# A search of crystals that contain nitrogen for a given minimum direct gap

Which of 15 crystals that contain nitrogen has a minimum direct gap of 3.9 eV, within 0.1 eV? The minimum direct gap is calculated with HSE06@PBE in GPAW 26.7.0, one candidate at a time. Before these calculations, the structures had been relaxed with PBE. Each candidate's mean atomic mass is already available. The table shows it:

| candidate | structure | mean atomic mass (u) |
|---|---|---|
| B5P3N2 | Imm2 | 17 |
| Ga3InN4 | Amm2 | 48 |
| Zr2N2O | P1 | 45 |
| Li6Br3N | C2/m | 30 |
| Al2GaN3 | Immm | 28 |
| Hf2SN2 | P-3m1 | 83 |
| Si5GeN8 | I-4 | 23 |
| MgSnN2 | I-42d | 43 |
| Ga3BSb4N8 | Pm | 51 |
| Al2BN3 | Immm | 18 |
| Si2PbN4 | I-42d | 46 |
| Si9Ge3N16 | P1 | 25 |
| YAl7N8 | P3m1 | 24 |
| Al3InN4 | Pm | 31 |
| KNO3 | R3m | 20 |

The choice is guided by earlier results. For crystals that contain nitrogen, a higher mean atomic mass mostly means a smaller minimum direct gap.

1. The first candidate is Si9Ge3N16. Its minimum direct gap comes out at 5.3 eV.
2. Too high. Next comes MgSnN2, whose mean atomic mass is higher at 43 u. Its result is 2.0 eV.
3. The last two results, joined by a straight line, suggest a mean atomic mass of about 33 u. Next is Al3InN4, whose mean atomic mass of 31 u comes nearest. It gives 3.2 eV.
4. This is too low. The next candidate should have a lower mean atomic mass. Al2GaN3, at 28 u, gives 3.9 eV.

This crystal is the one we were looking for. The search ends after four runs.